The question is at which biaxial strain in the (001) plane the band gap of CsSrBr3 (Pnma) reaches 6.32 eV. A tolerance of 0.01 eV is allowed. Calculations with PBE0@PBE in GPAW 26.7.0 answer it. All structures had been relaxed with PBE before this step. The available settings are 0, +1, +2 and +3 %. No others can be used.

First run: at 0 %, the value is 6.39 eV.
An extreme setting was tried first. The value there is too high. Only one direction is left open. Setting +1 % is run next. It yields 6.36 eV.
From the last two runs, a straight line gives about +2.3 %. We take +2 %, the nearest setting. It returns 6.33 eV.
That lies within the tolerance. The search took three runs.